# Finding a crystal with the right ionisation energy among films that contain sulfur

The task is to pick, from 13 films that contain sulfur, the one whose ionisation energy is 4.65 eV within 0.06 eV. We work through the candidates one by one, using PBE in VASP.

Earlier calculations give the mean nearest-neighbour distance for every candidate, as shown in the following table.

| candidate | crystal structure | film | mean nearest-neighbour distance (Å) |
|---|---|---|---|
| Zn2CdS3(100) | Cmc2_1 | 11.9 Å | 2.3486 |
| Si4SO7(010) | – | 9 Å, S at the surface | 1.6286 |
| Pb2SeS(11-20) | R-3m | 8.6 Å | 2.7921 |
| NaYS2(11-20) | R-3m | 8.0 Å | 2.6672 |
| Zn5SeS4(11-20) | R3m | 7.8 Å | 2.3127 |
| GaCuS2(110) | I-42d | 3.8 Å | 2.2333 |
| CoSbS(001) | P2_13 | 8.8 Å | 2.2973 |
| La2Se2S(11-20) | P-6m2 | 9.3 Å | 2.8287 |
| MgS(001) | rock salt | 7.8 Å | 2.5609 |
| Pb5SeS4(100) | Immm | 8.6 Å | 2.7775 |
| Zn3TeSeS(11-20) | P3m1 | 6.1 Å | 2.4048 |
| MgCdS2(11-20) | P3m1 | 8.2 Å | 2.4375 |
| SnS2(110) | Pa-3 | 4.5 Å | 2.3175 |

For films that contain sulfur, earlier results suggest that a larger mean nearest-neighbour distance usually goes with a lower ionisation energy. This helps us decide which candidate to try. First up is Zn5SeS4(11-20), for which we obtain 5.99 eV. The result is above the target. Following the rule of thumb, we move to a larger mean nearest-neighbour distance and choose La2Se2S(11-20) (2.8287 Å), which gives 3.93 eV. From a linear estimate through the last two points, the target lay near a mean nearest-neighbour distance of 2.6484 Å. The nearest candidate left was NaYS2(11-20), with 2.6672 Å. Its result was 5.05 eV. If the mean nearest-neighbour distance and the result were linked by a straight line, the target would sit at about 2.7249 Å. We choose Pb5SeS4(100), whose mean nearest-neighbour distance of 2.7775 Å is closest, and get 4.67 eV. After four runs, we have our answer: Pb5SeS4(100), with 4.67 eV, meets the target of 4.65 eV.